## Biaxial strain in the (001) plane required for a target density in AgF (rock salt)

Search over biaxial strain in the (001) plane for AgF (rock salt). Goal: density 6.99 g/cm³ ± 0.01 g/cm³. Each run uses PET-MAD-S 1.6 in UPET. Runs are available only at 0, +0.75, +1.5 and +2.25 %.

The first run, at 0 %, gives 7.06 g/cm³.
The result so far is too high, and stretching a crystal usually lowers its density. This points to +0.75 %, which gives 7.02 g/cm³.
A straight line through the last two runs reaches the target at about +1.31 %. The nearest available setting, +1.5 %, gives 6.99 g/cm³.
This is within tolerance. The search ends.